Finding the pressure that gives AlInFe2Cu2 (P-6m2) a chosen volume per atom

Calculations with PET-OMat-S, run in UPET 0.3.1, can tell us at which pressure the volume per atom of AlInFe2Cu2 (P-6m2) comes to 12.897 Å³, within a tolerance of 0.050 Å³. Only the following settings can be computed: 0, 2.5, 5 and 10 GPa.

A first calculation at 0 GPa yields 13.946 Å³. It is known that pressure lowers the volume per atom. Because the result obtained so far is too high, the next run uses 5 GPa, and it yields 13.376 Å³.

Following a straight line through the latest two runs leads to roughly 9.2 GPa. At 10 GPa, the closest setting, the value is 12.911 Å³. This result is within the tolerance, which brings the search to an end.